### Selection of a crystal by ionisation energy from films that contain indium

Which of 11 films that contain indium has an ionisation energy of 5.274 eV, within 0.040 eV? The ionisation energy is calculated with HSE06 in VASP, one candidate at a time. The crystal structures were relaxed beforehand with PBEsol. Each candidate has a band gap from earlier calculations. These are listed below.

| candidate | crystal structure | film | band gap (eV) |
|---|---|---|---|
| InCuSe2(110) | I-42d | 6.1 Å | 1.453 |
| In3SbAsP(010) | Cm | 8.7 Å | 1.679 |
| GaIn2As2P(11-20) | P3m1 | 6.2 Å | 0.981 |
| AlIn4Sb3As2(010) | Cm | 8.9 Å | 1.553 |
| InS(001) | Pnnm | 5.9 Å | 1.288 |
| YInTeSe(11-20) | R3m | 8.4 Å | 1.310 |
| In3SbAs2(11-20) | P3m1 | 6.6 Å | 0.847 |
| Al2InP3(010) | Imm2 | 17.8 Å | 1.663 |
| AlInAsP(11-20) | P3m1 | 8.2 Å | 2.346 |
| InAs(110) | zinc blende | 6.4 Å | 0.920 |
| In3Sb2As(010) | Imm2 | 20.3 Å | 0.810 |

For films that contain indium, earlier results link a larger band gap to a higher ionisation energy in most cases. Candidates are chosen with this in mind.

The first candidate is In3Sb2As(010). Its ionisation energy comes out as 4.918 eV. Too low. A crystal with a larger band gap is chosen, InS(001) (1.288 eV), and gives 5.887 eV. A straight line through the last two results puts the target at a band gap of about 0.986 eV. Of the remaining candidates, GaIn2As2P(11-20) comes nearest (0.981 eV) and gives 5.422 eV. By a linear estimate, the target corresponds to a band gap of about 0.883 eV. Among the remaining crystals, In3SbAs2(11-20) at 0.847 eV is closest. It gives 5.176 eV. A straight line through the two latest results gives a band gap of about 0.900 eV. InAs(110) comes nearest with 0.920 eV, and its result is 5.267 eV. The search ends with this crystal.